The question here is at which isotropic strain the shortest interatomic distance of Pt (hcp) reaches 2.724 Å, within 0.007 Å. We answer it with PBEsol calculations in the unnamed plane-wave code. Runs can be done at -1.42, 0, +2.59 and +4.06 %, but not at any setting in between or beyond.

Our starting point is -1.42 %, which gives 2.694 Å. The current result is too low. Given that stretching the lattice lengthens the bonds, the setting 0 % is the sensible next step, and it yields 2.729 Å. That falls close enough to 2.724 Å, and the search is done. If we interpolate between the runs, the value of exactly 2.724 Å falls at about -0.20 %.